Finding the biaxial strain in the (001) plane that gives VIn2PO8 (Amm2) a chosen volume per atom

This section looks for the biaxial strain in the (001) plane at which VIn2PO8 (Amm2) has a volume per atom of 13.20 Å³. A deviation of 0.03 Å³ is allowed. The calculations use r2SCAN in VASP. The set of possible settings is 0, +1.2, +2.4 and +3.6 %, and no others can be run.

A first run is made at 0 %. It gives 12.85 Å³. So far the result is too low. Since stretching a crystal usually gives it more volume, the next setting should be +2.4 %. The run with +2.4 % gives 13.19 Å³. The target of 13.20 Å³ is met within the tolerance. The search took two runs.